# Screening germanium-doped crystals that contain arsenic for a target substitution energy

There are 12 germanium-doped crystals that contain arsenic to choose from. The aim is a substitution energy of 0.95 eV, within 0.04 eV. Candidates are calculated one after the other with MACE-MPA-0+D3(BJ) in MACE.

The following table lists the distance to the site's neighbours of the candidates. Each value is taken from earlier calculations.

| candidate | crystal structure | defect | mean distance to neighbours (Å) |
|---|---|---|---|
| Al3SbAs2 | P3m1 | Ge-doped, cell of 24 atoms | 2.45 |
| AlGa5AsP5 | Pm | Ge-doped, cell of 24 atoms | 2.39 |
| GaInAs2 | P3m1 | Ge-doped, cell of 36 atoms | 2.53 |
| Al7As6P | Imm2 | Ge-doped, cell of 28 atoms | 2.43 |
| Al2AsP | R3m | Ge-doped, cell of 28 atoms | 2.45 |
| Al2Ga3As5 | R3m | Ge-doped, cell of 30 atoms | 2.47 |
| TaAs | I4_1md | Ge-doped, cell of 36 atoms | 2.61 |
| Ga2InAsP2 | I-4m2 | Ge-doped, cell of 30 atoms | 2.42 |
| B3AsP2 | Pmm2 | Ge-doped, cell of 24 atoms | 2.25 |
| AlGa2As3 | Imm2 | Ge-doped, cell of 30 atoms | 2.44 |
| AlGa3In2SbAs5 | Cm | Ge-doped, cell of 36 atoms | 2.54 |
| AlGaIn2As4 | R3m | Ge-doped, cell of 32 atoms | 2.53 |

We use a rule from earlier results for germanium-doped crystals that contain arsenic. In these crystals, the substitution energy mostly falls as the distance to the site's neighbours rises. So a larger distance to the site's neighbours points to a lower substitution energy.

First, Ge-doped B3AsP2 is calculated. Its substitution energy is 2.04 eV.

This is above the target. A larger distance to the site's neighbours should help. Ge-doped Al2Ga3As5 has a distance to the site's neighbours of 2.47 Å, and its result is 0.96 eV.

The value meets the target of 0.95 eV. The search ends with this crystal.